Tuning the minimum direct gap of Ga2O3 (Pbcn) by biaxial strain in the (001) plane

At which biaxial strain in the (001) plane does the minimum direct gap of Ga2O3 (Pbcn) reach 4.503 eV, within 0.040 eV? We answer this with HSE06@PBE calculations in GPAW. The crystal structures had been relaxed with PBEsol before these calculations. We can only run the calculations at -2.4, -1.2, 0, +1.2 and +2.4 %.

The search opens with a run at 0 %, which gives 4.283 eV. Since the value is too low and one run cannot tell the direction, we also run at -1.2 %. The result is 4.419 eV. From the last two runs, a linear estimate points to -1.9 %. Rounding to the nearest available setting, we run at -2.4 % and obtain 4.510 eV. That result is close enough to the target of 4.503 eV, and we stop after three runs.